# Finding the pressure that gives LiZnP (half-Heusler) a wanted volume per atom

For LiZnP (half-Heusler), we look for the pressure that brings the volume per atom to 13.4 Å³, within 0.1 Å³. Each setting is calculated with PBEsol, using VASP 6.6.1. Only the following settings can be run: 0, 3, 6 and 12 GPa.

Run 1 is at 3 GPa. It gives 14.6 Å³. So far the result is too high. From physics we know that pressure lowers the volume per atom. Following that, the next run is at 6 GPa, which gives 14.2 Å³. Drawing a straight line through the last two points puts the target near 12.0 GPa. We run at 12 GPa, the closest setting, and get 13.4 Å³. With this, the target 13.4 Å³ is met within the tolerance. The search is complete.